## Pressure as a control on the minimum optical phonon frequency of BP (wurtzite)

The task was to find the pressure that brought the minimum optical phonon frequency of BP (wurtzite) to 208.5 cm⁻¹, within 0.4 cm⁻¹. Calculations were done with PBEsol in VASP. The available runs covered 0, 4, 8 and 16 GPa and no other settings.

The search began at 0 GPa, with a result of 209.6 cm⁻¹.

Because the first run, at an extreme setting, already gave a value that was too high, the search could only move in one direction. 4 GPa came next and gave 207.8 cm⁻¹.

Between the neighbouring settings 0 GPa and 4 GPa the result passed the target of 208.5 cm⁻¹, but both values were outside the tolerance. We therefore recorded 4 GPa, whose value of 207.8 cm⁻¹ was closest, and noted that a straight line between the two results reached the target at about 2.4 GPa.